The task is to find the biaxial strain in the (0001) plane that brings the density of Sn3Te2Se (P-3m1) to 6.54 g/cm³, within 0.01 g/cm³, with PET-OMAD-S calculations in UPET 0.3.1. No settings other than -2.25, -1.5, -0.75 and 0 % were accessible to the calculations.

The first run, at −2.25 %, gives 6.62 g/cm³.

The result is too high, and because stretching a crystal usually lowers its density, the search moves to −0.75 %, where the value is 6.55 g/cm³. With this value inside the tolerance, no further runs are needed.